**Finding the strain along [0001] under uniaxial stress that gives Sc4AlIn2N7 (R3m) a chosen mean nearest-neighbour distance**

The question here is at which strain along [0001] under uniaxial stress the mean nearest-neighbour distance of Sc4AlIn2N7 (R3m) reaches 2.239 Å, within 0.001 Å. We answer it with PET-OMat-S calculations in UPET 0.3.1. The settings we can run are -1.5, -0.75, 0, +0.75 and +1.5 %, and those are the only ones available to us.

Starting at 0 %, we get 2.235 Å. The value so far is too low. We know that stretching a crystal usually moves its atoms apart, so the next setting should be on the side this points to. That is +0.75 %, and it gives 2.238 Å. That falls within the tolerance, so we are done.